**Adjusting the biaxial strain in the (111) plane to set the volume per atom of YB6 (Pm-3m)**

At which biaxial strain in the (111) plane does the volume per atom of YB6 (Pm-3m) reach 9.83 Å³, within 0.01 Å³? Calculations with r2SCAN in VASP 6.6.1 answer this. For this question the available settings are 0, +0.75, +1.5 and +2.25 %, and the answer must be drawn from among them.

A first calculation at +1.5 % yields 9.89 Å³.

The value so far is too high. Since stretching a crystal usually gives it more volume, the next setting lies on the side that corrects this, and it is +0.75 %. It gives 9.83 Å³. The result meets the target of 9.83 Å³ within the tolerance, which ends the search after two runs.